### Tuning the longitudinal speed of sound of Mo (bcc) by share of Mo replaced by W

We look for the share of Mo replaced by W that brings the longitudinal speed of sound of Mo (bcc) to 5.3 km/s, to within 0.1 km/s, calculating with PET-OMAD-S in UPET 0.3.1. The settings available for the runs were 0, 25, 50, 75 and 100 %, and no others.

The first run, at 0 %, gives 6.1 km/s. Our first run used the outermost setting there is, and the value it gave is too high. That leaves just one side to explore, so we move on to 25 %, which yields 5.6 km/s. From the last two runs, a linear estimate gives about 40 %. We take the nearest available setting, 50 %, and obtain 5.3 km/s. With this result inside the tolerance, we can stop the search.